We searched 13 crystals of space group I-42m for a formation energy of -3.5537 eV/atom within 0.0300 eV/atom, calculating one candidate at a time with r2SCAN in GPAW. Listed below is the mean atomic mass of each candidate, already known:

\begin{tabular}{lr}
\hline
candidate & mean atomic mass (u) \\
\hline
LiAlCd2Te4 & 96.14 \\
ZnCu2GeTe4 & 96.94 \\
Au3PS4 & 93.77 \\
Cu2HgPbS4 & 82.89 \\
In2CdSnAs4 & 95.06 \\
Ga4Sb3As & 89.89 \\
ZnAu2GeS4 & 82.52 \\
AlCd2CuTe4 & 103.22 \\
Li2CdSnS4 & 46.66 \\
ZrZnCu2Se4 & 74.95 \\
SrCaZr2O6 & 40.61 \\
NaCu2SbS4 & 50.01 \\
GaCu2AgSe4 & 77.57 \\
\hline
\end{tabular}

Following earlier results for crystals of space group I-42m, in which a higher mean atomic mass mostly came with a higher formation energy, the choice is made accordingly. The first candidate is Ga4Sb3As, with a formation energy of -0.2828 eV/atom. Above the target, hence SrCaZr2O6 next, whose mean atomic mass of 40.61 u is lower. Result: -3.5663 eV/atom. The result is within tolerance, so this is the crystal sought, and the search ends after two runs.